Task: find the pressure at which BaSrZr2S6 (P-6m2) has a density of 4.09 g/cm³, give or take 0.03 g/cm³. Each run uses PBE in VASP. We can only run the calculations at 0, 2, 4 and 8 GPa.

To begin, we take 0 GPa. This yields 3.93 g/cm³. The result so far is too low. Physics gives a guide here: pressure raises the density. Following it, we choose 2 GPa and obtain 4.10 g/cm³. That is close enough to 4.09 g/cm³. The search stops after two runs. For a more precise answer, interpolate between the runs. Exactly 4.09 g/cm³ corresponds to about 1.88 GPa.